Using SIESTA 5.4.2 with revPBE, we change the biaxial strain in the (001) plane for ZnAl2O4 (spinel) until its volume per atom lies within 0.03 Å³ of 10.07 Å³. No setting other than -3, -1.5, 0, +1.5 and +3 % can be run.

A first calculation at 0 % yields 9.92 Å³. So far the result is too low, and stretching a crystal usually gives it more volume. The search therefore moves to +3 % and obtains 10.18 Å³. A linear estimate based on the last two runs gives about +1.7 %. The closest setting available is +1.5 %, with 10.05 Å³. That meets the target 10.07 Å³ within the tolerance. Search complete after three runs.

The table lists all runs described above in the order in which they were made.

```
strain (%)  volume per atom (Å³)
0                           9.92
3                          10.18
1.5                        10.05
```